The mean nearest-neighbour distance of 11 crystals of space group Cmmm that contain tin is calculated one candidate after another with PBEsol in VASP, until one is within 0.0400 Å of 2.4434 Å. For all candidates the mean atomic mass is known in advance. The values are:

\begin{tabular}{lr}
\hline
candidate & mean atomic mass (u) \\
\hline
TiSn3O8 & 44.33 \\
ZrSnSe4 & 87.64 \\
Ge3SnTe4 & 105.88 \\
CdSn2Pb3Se6 & 120.44 \\
Hf2GeSnO8 & 56.36 \\
RuSnS4 & 58.00 \\
TiSnO4 & 38.43 \\
Cd3SnSe4 & 96.48 \\
Sn3PbS8 & 68.32 \\
SnC3O8 & 23.56 \\
Fe2Sn & 76.80 \\
\hline
\end{tabular}

Earlier results for crystals of space group Cmmm that contain tin show that those with a higher mean atomic mass mostly have a larger mean nearest-neighbour distance. This was used to guide the choice.

1. The first candidate is SnC3O8, with a mean nearest-neighbour distance of 1.5706 Å.
2. Too low a value calls for a higher mean atomic mass. The next candidate, Fe2Sn with 76.80 u, gives 2.4626 Å.

The search ends here, as this crystal fits the target. In total, two runs were made.